Which of 8 crystals of space group Fmmm has a Fermi velocity of 7.68 ×10⁵ m/s, within 0.20 ×10⁵ m/s? Calculations with PBEsol in Quantum ESPRESSO 7.5 are run for one candidate at a time. The crystal structures were relaxed beforehand with PBE.

The mean atomic mass of each candidate needs no new calculation. It is given in the table below.

```
candidate  mean atomic mass (u)
TaW2                        183
MnFe2                        56
TaNb2                       122
Fe2Pd                        73
TiW2                        139
WMo2                        125
NbW2                        154
W2Mo                        155
```

The choice among candidates rests on a trend seen earlier for crystals of space group Fmmm. There, a higher Fermi velocity mostly accompanies a higher mean atomic mass.

1. For the first candidate, W2Mo, the Fermi velocity is 7.21 ×10⁵ m/s.
2. This result is too low. A crystal with a higher mean atomic mass is taken next. This is TaW2, with a mean atomic mass of 183 u, and it gives 7.49 ×10⁵ m/s.

This is the crystal that was looked for. No further candidate needs to be examined.